I looked for the pressure at which W4Si3Ge5 (Imm2) has a density of 11.851 g/cm³, within 0.050 g/cm³. The runs used PET-OMAD-S in UPET. The calculations can only be done at 0, 5, 10 and 15 GPa, so those are the values to pick from.

I began with a run at 15 GPa. It came out at 12.200 g/cm³.

So far the value is too high. Since pressure raises the density, the next setting should be 10 GPa. It gives 11.960 g/cm³.

Still short of the target, though the direction was right. I tried 0 GPa next. The result was 11.422 g/cm³.

The target sits between what 0 GPa and 10 GPa gave. A run at 5 GPa, between them, gave 11.702 g/cm³.

Between 5 GPa and 10 GPa there is no other setting. The target of 11.851 g/cm³ is between their results, yet neither is within the tolerance. So I stop here. The closest is 10 GPa, at 11.960 g/cm³. Interpolating gives about 7.9 GPa.

All runs are in the table below, first to last.

```
pressure (GPa)  density (g/cm³)
15                       12.200
10                       11.960
0                        11.422
5                        11.702
```